### Pressure as a handle on the band gap of InSe (P6_3/mmc)

The question here is which pressure brings the band gap of InSe (P6_3/mmc) to 0.28 eV, with a tolerance of 0.01 eV. The runs were done with LDA in Elk. We took the structures as relaxed with PBE+D3(BJ) and did not relax them again. The set of possible settings is limited to 0, 0.5, 1, 1.5 and 2 GPa.

Starting at 0 GPa, we get 0.17 eV.
An extreme setting was used first, and the result was too low. The remaining candidates all lie on one side of it. Next is 1 GPa, with a result of 0.23 eV.
A linear estimate from the last two runs puts the target near 1.83 GPa. We run at 2 GPa, the closest setting available, and get 0.31 eV.
A straight line through the last two runs reaches the target at about 1.63 GPa. The nearest available setting is 1.5 GPa, which gives 0.27 eV.
This meets the target of 0.28 eV within the tolerance, so no further runs are needed. In total the search took four runs.